# Finding a wanted maximum zone-centre phonon frequency without LO shift among crystals that contain molybdenum

In this section I look among 10 crystals that contain molybdenum for one whose maximum zone-centre phonon frequency without LO shift is 198.8 cm⁻¹, to within 10.0 cm⁻¹. Each candidate was calculated in turn with MACE-MPA-0, using MACE 0.3.16.

The table below gives the volume per atom for each candidate, as obtained in earlier calculations.

| candidate | volume per atom (Å³) |
|---|---|
| Al5Mo3 (P4/mmm) | 15.10 |
| NbMoN2 (Pmm2) | 10.47 |
| TaMoN2 (P6_3/mmc) | 10.40 |
| TiMoN2 (P4/mmm) | 9.79 |
| PdMo3 (Cu3Au type) | 15.62 |
| AlCo2Mo (Heusler) | 12.50 |
| Ag3Mo (Fm-3m) | 17.76 |
| CoRe6Mo (P-6m2) | 14.58 |
| CoNiMo2 (P3m1) | 13.52 |
| MnMo2Si (Heusler) | 13.40 |

Among crystals that contain molybdenum, a larger volume per atom has mostly gone together with a lower maximum zone-centre phonon frequency without LO shift in earlier results, and I let this guide my choice.

A first calculation, for TaMoN2, gives 523.1 cm⁻¹. This is too high, so I turned to a crystal with a larger volume per atom: PdMo3, whose volume per atom is 15.62 Å³. It gives 201.3 cm⁻¹. I stop here, since this crystal meets the target of 198.8 cm⁻¹.